Which biaxial strain in the (110) plane gives Co2NiSi6 (I4/mmm) a volume per atom of 13.19 Å³? A deviation of up to 0.01 Å³ is accepted. The volume per atom is calculated with PBE in GPAW. Runs are possible only at -0.8, 0, +0.8 and +1.6 %.

The first setting tried is 0 %. It yields 13.01 Å³.

The result is too low, and stretching a crystal usually gives it more volume. So +1.6 % is the next setting. It yields 13.19 Å³.

The target is 13.19 Å³, and this result lies within the tolerance. We stop here.